Finding the share of Hf replaced by Zr that gives CaHfN2 (R-3m) a chosen lattice parameter a

For CaHfN2 (R-3m) we are looking for the share of Hf replaced by Zr that gives a lattice parameter a of 3.2831 Å, with a tolerance of 0.0020 Å. The calculations use SOGGA in VASP. Keep in mind that runs are possible only at 0, 33.3, 66.7 and 100 %, and at no other setting.

At 33.3 %, our first calculation comes out at 3.2600 Å. That is too low, and from one run we can't tell which way to go. So we try 0 % as well, which gives 3.2491 Å. That step went the wrong way, so we go to the other side, to 100 %. It gives 3.2817 Å. That is within the tolerance, and the search stops after three runs.